Search among 14 crystals of three elements for an effective hole mass of 1.15 mₑ, within 0.10 mₑ. Each candidate is calculated separately with PBEsol, using GPAW. Previous calculations provide the minimum direct gap of all candidates. They are collected in the following table.

| candidate | structure | minimum direct gap (eV) |
|---|---|---|
| Hf2TiO6 | P-3m1 | 2.001 |
| ScCu3S3 | R-3 | 1.107 |
| Y3TaO7 | C222_1 | 3.756 |
| YCuS2 | R-3m | 2.210 |
| LaLuO3 | Pnma | 4.162 |
| BaLi2Se2 | I4/mmm | 1.523 |
| AlNO4 | P2_1 | 5.643 |
| Sc2AlN3 | I-4m2 | 2.333 |
| Si3SnO8 | C2/m | 3.341 |
| CdZnS2 | Cm | 1.378 |
| HfPtSi | half-Heusler | 2.107 |
| LiNO3 | R-3c | 3.366 |
| Rb3I2Br | P4/mmm | 3.541 |
| ZrHgS3 | R-3c | 1.033 |

Within crystals of three elements, earlier results show that candidates with a larger minimum direct gap mostly have a larger effective hole mass. The next candidate is chosen accordingly.

We start with ZrHgS3. The result is 0.42 mₑ.

The value is below the target. The next candidate, BaLi2Se2, has a larger minimum direct gap of 1.523 eV and yields 0.54 mₑ.

From the last two results, a straight line places the target near a minimum direct gap of 4.014 eV. Nearest among those left: LaLuO3 (4.162 eV). Result: 1.10 mₑ.

This crystal meets the target 1.15 mₑ within the tolerance, so it is the one sought. The search ends after three runs.